**Choice of the strain along a shortest lattice vector under uniaxial stress for a given minimum direct gap of ZrS2 (single layer)**

The aim is to find the strain along a shortest lattice vector under uniaxial stress at which ZrS2 (single layer) has a minimum direct gap of 2.56 eV, to within 0.01 eV. Calculations use HSE06 in VASP. The crystal structures were relaxed beforehand with r2SCAN. The available settings are 0, +1, +2 and +4 %. No other settings can be run.

First run: 0 %, giving 2.63 eV. The first run was at an end of the available range, and the result came out too high. This leaves settings on one side only. The next choice is +2 %, which gives 2.49 eV. A linear estimate from the last two runs puts the target near +1.0 %. We run at +1 %, the closest setting, and get 2.56 eV. This value is within the tolerance of the target. The search took three runs in total.